## Searching crystals of space group Pmmm that contain platinum for a chosen net spin moment per atom

Question: which of 8 crystals of space group Pmmm that contain platinum has a net spin moment per atom of 0.648 μB, within 0.040 μB? We calculate the net spin moment per atom one candidate at a time, using revPBE in SIESTA. Before these calculations, all structures had been relaxed with PBEsol.

Earlier calculations give the density of states near the Fermi level of each candidate. The table below lists them.

```
candidate  DOS within 0.2 eV of the Fermi level (states/eV per atom)
AlCo2Pt                                                        1.178
MnFeNiPt                                                       1.155
Ni2PdPt                                                        1.442
Co2PdPt                                                        1.150
CoCuPt2                                                        0.868
Mn2PdPt                                                        0.368
Fe2PdPt                                                        0.628
CoNiPt2                                                        1.113
```

The choice is guided by earlier results for crystals of space group Pmmm that contain platinum. They show that a higher density of states near the Fermi level mostly comes with a smaller net spin moment per atom. First up is Ni2PdPt, with a net spin moment per atom of 0.543 μB. Since the value is too low, we look for a lower density of states near the Fermi level. AlCo2Pt has 1.178 states/eV per atom. It gives 0.653 μB. This crystal matches the target within the tolerance. The search is done.